# The biaxial strain in the (001) plane at which MoAs (I4_1md) attains a prescribed Fermi velocity

This section determines, by calculation with PBEsol in VASP 6.6.1, the biaxial strain in the (001) plane that gives MoAs (I4_1md) a Fermi velocity of 3.39 ×10⁵ m/s to within 0.01 ×10⁵ m/s. At settings other than -1, -0.5, 0, +0.5 and +1 %, no runs could be done.

The calculation at 0 % serves as a starting point and gives 3.41 ×10⁵ m/s. The value lies above the target. To establish the direction of change, a further run is made at -0.5 %, which yields 3.35 ×10⁵ m/s. The target of 3.39 ×10⁵ m/s falls between the results for -0.5 % and 0 %, two adjacent settings, and outside the tolerance of both. The result for 0 %, 3.41 ×10⁵ m/s, is the closer. Connecting the two results by a straight line gives about -0.17 % as the point where the target is reached.